Screening of crystals of space group I-4m2 that contain sulfur for a target shear modulus

Which of 13 crystals of space group I-4m2 that contain sulfur has a shear modulus of 19.20 GPa, to within 0.80 GPa, is determined by calculating one candidate after another with r2SCAN in the unnamed code. Earlier calculations provide the volume per atom of every candidate, as summarised in the table below.

| candidate | volume per atom (Å³) |
|---|---|
| ZnCd2Se2S | 25.6 |
| Zn5Se2S3 | 20.8 |
| Cd2HgSe2S | 27.9 |
| Ga2CuPS2 | 19.2 |
| MgHg4S5 | 25.3 |
| LiIn2BiS2 | 27.3 |
| Cd5Se2S3 | 26.7 |
| ZnHg4S5 | 24.6 |
| Hg5Se2S3 | 27.4 |
| CdHg4S5 | 25.9 |
| Mg2Cd3S5 | 24.3 |
| MgCd2Se2S | 26.8 |
| ZrHfS4 | 23.9 |

Candidates were chosen with reference to earlier results for crystals of space group I-4m2 that contain sulfur, which show that a larger volume per atom mostly goes with a lower shear modulus.

For MgCd2Se2S, the first candidate, the shear modulus is calculated to be 16.56 GPa. As the value falls short of the target, a candidate with a smaller volume per atom is chosen, namely CdHg4S5 (25.9 Å³), which yields 15.02 GPa. The result for CdHg4S5 moved away from the target, contrary to the rule of thumb, so the volume per atom alone does not determine the outcome. The search is continued. A crystal with a smaller volume per atom is required because the result lies below the target. ZnHg4S5, with a volume per atom of 24.6 Å³, is calculated next and gives 17.25 GPa. A straight line through the last two results places the target at a volume per atom of about 23.5 Å³. Of the remaining candidates, ZrHfS4 (23.9 Å³) comes closest and gives 34.34 GPa. The straight line through the latest two results reaches the target near a volume per atom of 24.5 Å³. Mg2Cd3S5, whose volume per atom of 24.3 Å³ is the closest of the remaining candidates, is calculated next and gives 18.52 GPa. This is within the tolerance of the target, 19.20 GPa, and this crystal is therefore identified as the one sought. The search ended after five runs.